At which strain along [110] under uniaxial stress does the minimum direct gap of Si4GeC5 (I-4) hit 1.70 eV, within 0.02 eV? We find out by running LDA calculations in CP2K. For this study, runs are limited to -3, -2, -1 and 0 %, with nothing in between.

We start at -2 % and get 1.83 eV.

Too high so far. One run is not enough to know which way to go, so a second one at 0 % follows, giving 2.09 eV.

From the last two runs, a linear estimate lands at about -3.0 %. The closest setting we can use is -3 %. Result: 1.69 eV.

That result is within the tolerance, which wraps up the search after three runs.

Here is the full list of runs described above, in order:

```
strain (%)  minimum direct gap (eV)
-2                             1.83
0                              2.09
-3                             1.69
```